### Tuning the density of VMoN2 (P3m1) by biaxial strain in the (0001) plane

To establish the biaxial strain in the (0001) plane at which the density of VMoN2 (P3m1) equaled 7.75 g/cm³ to within 0.01 g/cm³, a series of MACE-MPA-0 calculations was run in MACE 0.3.16. Only the settings -1.5, -1, -0.5 and 0 % were available for the calculations.

At -0.5 %, the initial run resulted in 7.73 g/cm³. The next step followed from the fact that stretching a crystal usually lowers its density. Given that the value so far was too low, -1.5 % was evaluated and produced 7.83 g/cm³.

The results at -1.5 % and -0.5 % bracketed the target. A run at -1 %, within this interval, gave 7.78 g/cm³. No available setting met the target. The target of 7.75 g/cm³ lay between the results for -1 % and -0.5 %, which are neighbouring settings, but neither result fell within the tolerance. The closest was -0.5 %, with 7.73 g/cm³. Linear interpolation between the two results placed the target at about -0.70 %.